**Ge2SiN4 (R3m): biaxial strain in the (0001) plane required for a given in-plane stress**

At which biaxial strain in the (0001) plane does the in-plane stress of Ge2SiN4 (R3m) come to −10.63 GPa, within 0.90 GPa? This is determined by calculations with PET-OMat-S in UPET 0.3.1. Only -1.5, -0.75, +0.75 and +1.5 % are available as settings for the runs.

Starting at +0.75 %, the result is 4.51 GPa. Status: the value is too high. It is known that more stretching needs more tensile stress. Setting −0.75 % lies on the side this indicates, and its result is −4.98 GPa. The last two runs, joined by a straight line, point to roughly −1.64 %. Run at −1.5 %: −10.49 GPa. This agrees with the target within tolerance, which ends the search.